The aim is to find, among 14 crystals of four elements, a crystal with a formation energy of -1.56 eV/atom, accepted within 0.10 eV/atom. Each candidate is calculated separately with r2SCAN, using VASP. The following table gives the mean nearest-neighbour distance of the candidates, as obtained in earlier calculations.

| candidate | mean nearest-neighbour distance (Å) |
|---|---|
| SrTi2SnO6 (Amm2) | 1.980 |
| InH3NF3 (Aem2) | 1.529 |
| RbV2BiO6 (I-42m) | 2.070 |
| TiTa2MoC2 (P3m1) | 2.158 |
| Zn5HgSe2S4 (P3m1) | 2.367 |
| NaLaTi2O6 (P4/mmm) | 2.084 |
| ZrHf3TiN5 (Imm2) | 2.220 |
| NbW3C2N2 (Pmm2) | 2.180 |
| HfNb2CN2 (P3m1) | 2.224 |
| YScGaN3 (Pm) | 2.167 |
| HfSi2GeO8 (P222_1) | 1.807 |
| TaMoCN (P-6m2) | 2.195 |
| Cs4ZnAsP (R3m) | 3.048 |
| K3NaSe2O6 (P-3) | 2.035 |

Among crystals of four elements, a larger mean nearest-neighbour distance has mostly gone with a higher formation energy in earlier results. This trend guides the choice of candidates. The first crystal to be calculated is TaMoCN, and the result is -0.55 eV/atom. To bring the value down, the next candidate should have a smaller mean nearest-neighbour distance. The choice is HfSi2GeO8, at 1.807 Å, which gives -2.74 eV/atom. From the last two points, a straight line predicts a mean nearest-neighbour distance of roughly 2.016 Å. The nearest remaining crystal is K3NaSe2O6, with 2.035 Å. It yields -1.62 eV/atom. That meets the target of -1.56 eV/atom within the tolerance, and the search stops after three runs.